Here is the search for a maximum zone-centre phonon frequency without LO shift of 1892.10 cm⁻¹, within 70.00 cm⁻¹, among 12 crystals of space group I4/mmm. The maximum zone-centre phonon frequency without LO shift was calculated for one candidate at a time, with PET-OMAD-S in UPET 0.3.1.

We already have the mean atomic mass for all of them, as listed here.

```
candidate	mean atomic mass (u)
ZrTa2C3	81.53
YNi2B2C	39.99
Li2PdH4	17.76
TiAl3	32.20
YSc2GaN4	38.07
ScCo2Si2	43.80
CdAg2	109.38
K3BrCl2	44.68
CaC2	21.37
Al2Os	81.40
LaCd4	117.71
Sc2AlN3	26.49
```

Among crystals of space group I4/mmm, a higher mean atomic mass usually goes with a lower maximum zone-centre phonon frequency without LO shift, at least in earlier results. That steered which candidates I picked.

For ZrTa2C3, the first candidate, the maximum zone-centre phonon frequency without LO shift came out as 661.48 cm⁻¹.

Too low, so I moved to a crystal with a lower mean atomic mass, namely CaC2 (21.37 u), which gave 1856.03 cm⁻¹.

This crystal fits the target, so no further candidates needed checking.